The question was which biaxial strain in the (001) plane brings the density of TiZnPd2 (P4/mmm) to 9.09 g/cm³, give or take 0.02 g/cm³. I answered it with PET-OMAD-S runs in UPET. Keep in mind that the settings are limited to 0, +1, +2 and +3 %.

At 0 %, the result was 9.29 g/cm³. We are too high at this point. It is known that stretching a crystal usually lowers its density. That points to +1 %, which gives 9.20 g/cm³. A straight line through the two latest results hits the target near +2.2 %. The nearest setting is +2 %, and there the result was 9.09 g/cm³. This lies within the tolerance of the target. The search took three runs.